Out of 9 crystals of space group R3c we seek one whose bulk modulus is 180.27 GPa to within 6.00 GPa, computing the bulk modulus for one candidate at a time with PET-OMat-S in UPET.

For each candidate, the table lists the volume per atom obtained in earlier calculations.

```
candidate	volume per atom (Å³)
CoSnO3	11.7
MgTiO3	10.5
K3NbSe4	34.0
Ag3BiS3	23.7
ZnSiS3	17.3
MnPtO3	11.5
AlInS3	19.9
GaInS3	20.8
TiAlO3	9.8
```

Among crystals of space group R3c, a larger volume per atom has mostly gone together with a lower bulk modulus in earlier results. The search uses this as a guide. The first candidate is ZnSiS3, with a bulk modulus of 82.54 GPa. The result lies below the target, which points to a smaller volume per atom. The next candidate is TiAlO3, with 9.8 Å³, and it gives 192.08 GPa. A linear estimate from the last two results places the target near a volume per atom of 10.6 Å³. The closest remaining candidate is MgTiO3, with 10.5 Å³, which yields 151.78 GPa. The search is concluded at this step. Given the rule that guided it and the values obtained, the volume per atom sought lies between 9.8 Å³ and 10.5 Å³. Among the candidates that have not been tried, there is none in this range. For comparison, the closest result was that of TiAlO3, at 192.08 GPa, after three runs in total.